For TiNbN2 (P4/mmm), we search for the share of N replaced by C that brings the density of states near the Fermi level to 0.309 states/eV per atom, within 0.005 states/eV per atom. Each run uses r2SCAN in VASP. The crystal structures come from an earlier relaxation with PBEsol. Only the settings 0, 25, 50, 75 and 100 % are available for a run, and the search stays within them.

Starting at 0 %, we find 0.450 states/eV per atom. The search starts at the end of the available range, but the value there is too high. As a result, every remaining candidate lies on one side, and 25 % comes next. It yields 0.410 states/eV per atom. The value moves toward the target without reaching it. A run further on, at 50 %, returns 0.334 states/eV per atom. The direction is right, the step too small. At 75 %, further along, we obtain 0.308 states/eV per atom. That is close enough to the target of 0.309 states/eV per atom, and the search ends here.

The next table sums up the runs in the order in which the text describes them.

| share replaced (%) | DOS within 0.4 eV of the Fermi level (states/eV per atom) |
|---|---|
| 0 | 0.450 |
| 25 | 0.410 |
| 50 | 0.334 |
| 75 | 0.308 |